Searching among sulfur interstitials for a target defect formation energy

Out of 11 sulfur interstitials, we wanted the one whose defect formation energy is 5.7 eV, give or take 0.1 eV. Each candidate was calculated in turn with r2SCAN, using the unnamed code.

Earlier calculations give the maximum shift of a host atom for every candidate, listed here:

```
candidate   crystal structure                            defect  max. shift of a host atom (Å)
Cd5SeS4                   R3m  S interstitial, cell of 31 atoms                           1.43
ZnCd2Se2S               I-4m2  S interstitial, cell of 31 atoms                           1.18
CuAsS                    Pnma  S interstitial, cell of 25 atoms                           1.06
Cd4Hg2Se5S                 Cm  S interstitial, cell of 37 atoms                           1.25
Cr2FeS4                spinel  S interstitial, cell of 29 atoms                           1.10
Ga3In2P3S3               Pmm2  S interstitial, cell of 34 atoms                           1.35
GdS                 rock salt  S interstitial, cell of 33 atoms                           0.37
ZnGa2S4                   I-4  S interstitial, cell of 36 atoms                           1.16
CrCuS2                    R3m  S interstitial, cell of 29 atoms                           0.62
Y2CS                     R-3m  S interstitial, cell of 29 atoms                           1.15
Cd4SeS3                  P3m1  S interstitial, cell of 33 atoms                           1.17
```

A helpful pattern from earlier work on sulfur interstitials is that those with a larger maximum shift of a host atom mostly have a lower defect formation energy. We can use that to decide which candidate to try.

The search begins with the S interstitial in Ga3In2P3S3. Its defect formation energy is 0.8 eV.

Too low, so the next choice is a crystal whose maximum shift of a host atom is smaller. That is the S interstitial in GdS, at 0.37 Å, and it comes out at 5.8 eV.

This crystal is the answer, since its result is within the tolerance of the target.